Search over share of Mg replaced by Be for a prescribed extinction coefficient at 193 nm of MgGeP2 (I-42d)

We sought the share of Mg replaced by Be at which the extinction coefficient at 193 nm of MgGeP2 (I-42d) reaches 3.051, within 0.040, using r2SCAN (shifted to the G0W0@r2SCAN gap) calculations in VASP 6.6.1. Runs are available at 0, 25, 50, 75 and 100 % and at no other settings.

At 0 %, the calculated value is 2.586.
Since the first run was made at an extreme setting and the value obtained was too low, the remaining settings all lie on one side. Of these, 50 % is the next, and it gives 2.819.
The last two values, joined by a straight line, point to about 100 %. Since 100 % is the closest available setting, it was used next and gives 3.156.
A linear estimate based on the last two points places the target near 84 %. We therefore ran at 75 %, the closest setting available, and obtained 2.952.
The search ends without a setting inside the tolerance. The results for 75 % and 100 %, which are neighbours in the list of available settings, bracket the target of 3.051. The nearer result is that for 75 %, namely 2.952, and a straight line between the two would meet the target at about 87 %.